Finding the strain along [110] under uniaxial stress that gives HfNi5 (F-43m) a chosen transverse strain

Using VASP 6.6.1 with PBE, we search for the strain along [110] under uniaxial stress at which the transverse strain of HfNi5 (F-43m) equals -0.8 % to within 0.1 %. For this question, results are available only for -3, -1.5, +1.5 and +3 %.

The first run, at -3 %, gives 0.9 %. We know that a crystal that is stretched in one direction usually shrinks across it. With the current value too high, this points to -1.5 % as the next setting, and the run there gives 0.4 %. A linear estimate from the last two runs points to about +2.1 %. The nearest setting we can use is +1.5 %, and it gives -0.4 %. By a linear estimate through the last two runs, the target lies near +3.0 %. The run at +3 %, the nearest available setting, gives -0.8 %. This value is close enough to the target, so the search is finished.